## A crystal with a chosen band gap among crystals of three elements

The task is to find, among 9 crystals of three elements, a crystal whose band gap is 0.95 eV within 0.08 eV. Calculations with rev-vdW-DF2 in VASP treat one candidate after another.

The candidates and their formation energies, as found in earlier calculations, are these:

```
candidate       formation energy (eV/atom)
LaScO3 (P2/m)                        −3.58
Ba3PbO4 (Amm2)                       −2.43
GaAlN2 (Pmma)                        −0.61
SiPb6C3 (R3m)                         0.70
Sb4Te5Se (Cm)                        −0.11
Sn2PF (Pmn2_1)                       −0.84
La2Te2S (R-3m)                       −1.65
WPCl (P-6m2)                         −0.04
SiSn2Pb (R3m)                         0.27
```

For crystals of three elements, previous calculations show a trend: as the formation energy rises, the band gap mostly falls. A higher formation energy therefore suggests a smaller band gap.

We begin with Ba3PbO4. Its band gap comes out as 1.91 eV.

Too high. The next candidate should have a higher formation energy, so we take Sn2PF (−0.84 eV/atom). Its result is 0.49 eV.

A straight line through the last two results puts the target at a formation energy of about −1.36 eV/atom. Of the remaining candidates, La2Te2S comes nearest, with −1.65 eV/atom, and it gives 0.90 eV.

This result lies within the tolerance, which identifies the crystal being searched for.